We searched for the share of Sc replaced by Al that gave ScN (rock salt) a mean nearest-neighbour distance of 2.04 Å, within 0.01 Å. The calculations used PBE in Quantum ESPRESSO 7.5. The answer had to come from runs at 0, 25, 50, 75 and 100 %. Those were the only settings allowed.

At 0 %, the first run gave 2.26 Å.

The first run had used the setting at one end of the range. Its result was too high. Only settings on one side were left. The next was 25 %. It gave 2.22 Å.

Still short of the target, but in the right direction. We continued to 75 %, which gave 2.11 Å.

The last step went the right way but not far enough. The next run was at 100 %. It gave 2.04 Å.

The target was 2.04 Å, and this result fell within the tolerance. The search ended.